Our question is at what biaxial strain in the (001) plane the band gap of ZnSnP2 (I-42d) reaches 0.943 eV, allowing a tolerance of 0.010 eV. To answer it, we run calculations with SCAN+rVV10 in VASP 6.6.1. The structures used here were not relaxed with the same method but had been relaxed beforehand with PBEsol. Only -1, 0, +1 and +2 % are available as settings for the runs, and any answer must be chosen from among them.

A first run at -1 % gives us 1.141 eV. Since the first run sat at the edge of the available settings and its value was too high, all remaining candidates lie on one side. Of these, 0 % comes next, and it gives 1.140 eV. The last step went in the right direction but not far enough, so we continue further to +1 %. This gives 1.048 eV. If we draw a straight line through the two most recent results, it meets the target near +2.1 %. We therefore run at +2 %, the closest available setting, and get 0.940 eV. That result is close enough to the target, 0.943 eV, and the search ends after four runs.